Our target is a volume per atom of 20.0 Å³ for GaP (zinc blende), with a tolerance of 0.3 Å³. The quantity to vary is the share of Ga replaced by In. Calculations are done with PBEsol in Quantum ESPRESSO 7.5. The calculations are limited to the settings 0, 25, 50, 75 and 100 %.

A first calculation at 50 % yields 22.6 Å³. The value exceeds the target. We do not yet know the direction of change, so a second run is made at 75 %. The result is 23.9 Å³. The direction was wrong. We switch to the other side and try 25 %. This gives 21.3 Å³. The value moved toward the target without reaching it. So we go further, to 0 %. The result is 20.1 Å³. The tolerance is met. The search took four runs.